Calculations with PBEsol, performed in the unnamed plane-wave code, are used to find the pressure at which HgO (zinc blende) has a density of 13.3 g/cm³, allowing a deviation of 0.2 g/cm³. Calculations are available only at the settings -2, -1, 0, 4.2, 9, 18, 30, 45 and 60 GPa.

The initial run is made at 4.2 GPa and gives 10.7 g/cm³.

It is established that pressure raises the density. Since the value so far is too low, the search moved to 45 GPa, where the calculation gave 13.2 g/cm³.

This meets the target of 13.3 g/cm³ within the tolerance, and the search concludes after two runs.